Finding the pressure at which SrF2 (fluorite) reaches a target maximum zone-centre phonon frequency without LO shift

We sought the pressure at which the maximum zone-centre phonon frequency without LO shift of SrF2 (fluorite) reaches 375.0 cm⁻¹, within 5.0 cm⁻¹, using PBEsol calculations in Quantum ESPRESSO. Within this study, runs can be made at 0, 5, 10, 15 and 20 GPa and at no other setting.

At 0 GPa, the initial calculation yields 284.5 cm⁻¹. 5 GPa was tried next, because the first run, made at the end of the range of settings, gave a value that was too low and left candidates on one side only. It gave 313.4 cm⁻¹. At 15 GPa, the setting closest to the linear estimate of 15.7 GPa, the result is 358.8 cm⁻¹. From a straight line through the two most recent points, the target lies at roughly 18.6 GPa. At 20 GPa, the closest setting available, we obtain 377.8 cm⁻¹. No further settings were tried, as this value falls within the tolerance. The search thus required four runs.